Which share of Se replaced by S gives CdSe (wurtzite) the volume per atom I want

I wanted the share of Se replaced by S at which CdSe (wurtzite) has a volume per atom of 28.4 Å³, to within 0.2 Å³. To find it, I ran PBEsol in VASP 6.6.1. The only settings available for runs are 0, 25, 50, 75 and 100 %.

First run: 75 %, result 25.6 Å³. Since the result is too low and I could not yet tell which way to move, I tried 50 %: 26.5 Å³. Still short of the target in the same direction. At 25 % the result is 27.4 Å³. That step went the right way but not far enough, so I went further, to 0 %. It gives 28.3 Å³. That is within the tolerance, so the search ends here.

I have put every run from the steps above into the following table, in the order they were made.

```
share replaced (%)  volume per atom (Å³)
75                                  25.6
50                                  26.5
25                                  27.4
0                                   28.3
```